Which of 13 crystals of space group P3 has a minimum direct gap of 1.107 eV, within 0.200 eV? We calculate the minimum direct gap for one candidate at a time, with r2SCAN in VASP 6.6.1. For all candidates the mean atomic mass is known in advance. Here it is:

```
candidate    mean atomic mass (u)
Na2SnBiAsS6                    58
TiSi2GeO8                      25
YGaIn4N6                       58
Si2GeSnS8                      42
Zn6Te4SeS                      84
Si3CO8                         19
HfTiSi2O8                      34
HfSi2CO8                       31
AlGaIn4N6                      53
Si3SnO8                        28
RbKAl2Ge2O8                    32
K2SnBiAsS6                     61
HfSi2GeO8                      36
```

For crystals of space group P3, earlier results link the two properties: when the mean atomic mass is higher, the minimum direct gap is mostly smaller. We choose candidates with this in mind.

The search begins with HfSi2GeO8, at a minimum direct gap of 5.260 eV. Too high. Zn6Te4SeS has a higher mean atomic mass, 84 u. Its result is 1.263 eV. So this crystal is the one we want. The search ends.